The search ran over 10 crystals that contain scandium, looking for a longitudinal speed of sound of 4.56 km/s within 0.20 km/s. Candidates were calculated one after another with PET-MAD-S 1.6 in UPET. The table below gave the mean atomic mass of each candidate, known before the search started.

\begin{tabular}{lrr}
\hline
candidate & structure & mean atomic mass (u) \\
\hline
Sc2Sb2Te5Se & Pm & 105.04 \\
NaScNCl & R3m & 29.35 \\
NaScAg2As2 & P-62m & 72.26 \\
ScGaP2 & R-3m & 44.16 \\
Sc2In2P3F3 & C2 & 46.95 \\
Sc2AlGa3In2N8 & C2/m & 41.73 \\
ScAg3Bi2Se6 & P-3m1 & 105.03 \\
Y2ScInN4 & I-4m2 & 49.20 \\
Sc3InC & Pm-3m & 52.34 \\
Sc3GaN4 & Pmmm & 32.58 \\
\hline
\end{tabular}

The choice was guided by earlier results for crystals that contain scandium, where those with a higher mean atomic mass mostly had a lower longitudinal speed of sound. First up was ScAg3Bi2Se6. Its longitudinal speed of sound was 3.45 km/s. Since the result was below the target, we moved to a lower mean atomic mass and took NaScAg2As2 (72.26 u), which gave 4.08 km/s. The linear estimate from the last two results gave a mean atomic mass of about 47.29 u for the target. Nearest among the rest was Sc2In2P3F3, at 46.95 u, with a result of 4.51 km/s. So this crystal was the one, and the search ended.